# Matching a wanted electron affinity within films with (110) faces

I searched 11 films with (110) faces for an electron affinity of 2.8 eV, allowing 0.1 eV either way, calculating one candidate at a time with HSE03 in VASP 6.6.1. All structures come from an earlier relaxation with PBE, and I used them as they were. For reference, this table shows the band gap of each candidate from earlier calculations.

| candidate | crystal structure | film | band gap (eV) |
|---|---|---|---|
| YScN2(110) | P4/mmm | 11.8 Å | 0.86 |
| Rb2KScH6(110) | Fm-3m | 13.0 Å | 3.72 |
| RbKIBr(110) | P4/mmm | 14.1 Å | 4.79 |
| CsRbClF(110) | P4mm | 12.6 Å | 5.64 |
| TiS2(110) | Pca2_1 | 12.7 Å | 1.24 |
| AlN(110) | zinc blende | 6.2 Å | 3.41 |
| Sb4Te3Se3(110) | C2/m | 14.0 Å | 0.87 |
| BN(110) | zinc blende | 7.7 Å | 3.60 |
| InSb(110) | zinc blende | 18.8 Å | 0.64 |
| ZnGeP2(110) | I-42d | 7.8 Å | 1.19 |
| Li3As(110) | Fm-3m | 10.8 Å | 1.44 |

In my earlier results for films with (110) faces, those with a larger band gap mostly have a smaller electron affinity. I used this to guide the choice, but only within films with (110) faces. The first candidate was TiS2(110). Its electron affinity came out as 4.6 eV. The result was above the target, so the next run was Rb2KScH6(110), with its larger band gap of 3.72 eV. It gave 1.5 eV. The value lies below the target, so I went on to Li3As(110), whose band gap is smaller (1.44 eV). It gave 2.9 eV. The value is close enough to 2.8 eV, so this crystal is the one I wanted, found after three runs.